## Share of Si replaced by Hf as a control parameter for the volume per atom of Si2GeSnO8 (Imm2)

Calculations with r2SCAN in the unnamed code are used to locate the share of Si replaced by Hf at which Si2GeSnO8 (Imm2) has a volume per atom of 9.18 Å³, within 0.10 Å³. Calculations are available only at 0, 25, 50, 75 and 100 %.

The first run, at 75 %, gives 11.06 Å³. A value above the target after one run leaves the direction open, so the next run is placed at 25 %. The result is 9.84 Å³.

Since the last step did not go far enough, the setting is advanced to 0 %, which yields 9.24 Å³. With this result inside the tolerance, the search is complete.

For reference, the runs described above are listed below in the sequence in which they were made.

| share replaced (%) | volume per atom (Å³) |
|---|---|
| 75 | 11.06 |
| 25 | 9.84 |
| 0 | 9.24 |